For MoTe2 (single layer), we look for the biaxial strain in its plane that gives a minimum direct gap of 1.182 eV (within 0.020 eV). Calculations with WC+SOC in FLEUR will tell us. All structures had already been relaxed with PBE. The calculations here used those structures. We can only run the calculation at a fixed set of settings. These are -2.4, -1.2, 0, +1.2 and +2.4 %.

Our starting point is -1.2 %. There the value is 1.067 eV. The result lies below the target. One run gives no direction, so we test -2.4 %. That gives 1.176 eV. This is within the tolerance, and the search ends. In total we made two runs.